The aim is to find the pressure at which the band gap of O (C2/m) equals 15.0 eV to within 0.1 eV. Calculations were performed with Hartree-Fock in the unnamed plane-wave code. Atomic positions and cell parameters were taken from earlier relaxations with HSE06+D3. Calculations are available only at 0, 1.5, 3, 4.5 and 6 GPa.

The search starts at 0 GPa, with a result of 16.1 eV. A value that is too high at the very end of the range leaves only the settings on one side to be tried, and the search accordingly moved to 3 GPa, where the result was 15.3 eV. Drawing a straight line through the last two points places the target at about 4.1 GPa. The run at 4.5 GPa, the nearest available setting, gives 15.0 eV. This value lies within the tolerance of the target, and the search stops here.